Searching point defects in crystals that contain oxygen for a target maximum gap near the Fermi level

This section searches 9 point defects in crystals that contain oxygen for a maximum gap near the Fermi level of 0.978 eV, with a tolerance of 0.100 eV. Each candidate is calculated in turn with PBEsol using Quantum ESPRESSO. The distance to the site's neighbours of the candidates, as obtained in earlier calculations, is summarised in the following table.

| candidate | crystal structure | defect | mean distance to neighbours (Å) |
|---|---|---|---|
| ScZnInO4 | R3m | 25% Li | 2.077 |
| In2O3 | R-3c | 25% Cd | 2.270 |
| Zn2Al3GaO8 | R-3m | In-doped, cell of 28 atoms | 2.077 |
| TiSiO4 | F-43m | 6.25% F | 1.849 |
| Zr2TiPb3O9 | Pm | 5.56% P | 2.730 |
| ZrO2 | P2_1/c | Ni-doped, cell of 24 atoms | 2.082 |
| LiCrO2 | R-3m | P-doped, cell of 28 atoms | 2.284 |
| MgZnO2 | R3m | Ni-doped, cell of 32 atoms | 1.952 |
| BaO2 | I4/mmm | 25% F | 2.135 |

For point defects in crystals that contain oxygen, earlier results indicate that the distance to the site's neighbours and the maximum gap near the Fermi level mostly move in opposite directions: a larger distance to the site's neighbours tends to accompany a smaller value of maximum gap near the Fermi level. The choice of candidates follows this.

First, P-doped LiCrO2 is calculated, giving a maximum gap near the Fermi level of 0.238 eV.

To raise the value, the next candidate is BaO2 with 25% F, with a smaller distance to the site's neighbours of 2.135 Å. Its result is 1.793 eV.

From a linear estimate, the target corresponds to a distance to the site's neighbours of about 2.213 Å. The search continues with In2O3 with 25% Cd, whose distance to the site's neighbours of 2.270 Å is nearest, and obtains 1.007 eV.

The crystal therefore meets the requirement, and no further candidate is examined.